Setting the mean nearest-neighbour distance of CaRuPbBiO6 (F-43m) through the pressure

We search for the pressure that brings the mean nearest-neighbour distance of CaRuPbBiO6 (F-43m) to 2.171 Å ± 0.004 Å. All runs use PET-OMat-S in UPET. Only the settings 0, 5, 10 and 15 GPa can be used.

First run: 0 GPa, giving 2.184 Å. The current result is too high. It is known that pressure usually brings the atoms closer together. This points to 5 GPa, which gives 2.162 Å. The search ends without a match. The target of 2.171 Å sits between the results for 0 GPa and 5 GPa. These settings are adjacent, and neither result is close enough. The best is 5 GPa, giving 2.162 Å. Interpolating linearly gives an estimate of about 3.0 GPa.